We look for a crystal with a volume per atom of 10.262 Å³, give or take 0.200 Å³, among 10 crystals that contain palladium. Each candidate is calculated in turn with PBEsol in Quantum ESPRESSO. We start from the known mean atomic mass of each candidate, listed here.

| candidate | structure | mean atomic mass (u) |
|---|---|---|
| MnCoPd | I4mm | 73.43 |
| Al2PdO4 | spinel | 32.05 |
| CoNi3PdPt3 | P-4m2 | 115.83 |
| Li2InPd | F-43m | 58.78 |
| PdPtTe4 | P2_1/c | 135.32 |
| ZnCu2Pd | Heusler | 74.72 |
| Ti2AuPd | Pmm2 | 99.78 |
| FeCoPd | Imm2 | 73.73 |
| Fe2NiPd | Pmm2 | 69.20 |
| InPd5As | P4/mmm | 103.12 |

In crystals that contain palladium, as earlier results show, the volume per atom is mostly larger when the mean atomic mass is higher. This served as our guide in the search. First we calculate CoNi3PdPt3 and obtain 12.807 Å³. Too high, so we move to a lower mean atomic mass. The candidate Ti2AuPd has 99.78 u and gives 15.617 Å³. Ti2AuPd did not behave as the rule of thumb predicts, so the mean atomic mass is not all that counts. The search continues from here. Since the value is too high, the next choice is Fe2NiPd, with a lower mean atomic mass of 69.20 u. Its result is 12.093 Å³. A linear estimate from the last two results gives a mean atomic mass of about 53.31 u. The closest remaining candidate is Li2InPd, at 58.78 u. It gives 15.674 Å³. Against expectation, Li2InPd took us further from the target. The mean atomic mass is clearly not the only factor, so we keep searching. To bring the value down, we take Al2PdO4, which has a lower mean atomic mass (32.05 u). This gives 10.207 Å³. This is the crystal we were looking for, so the search ends here.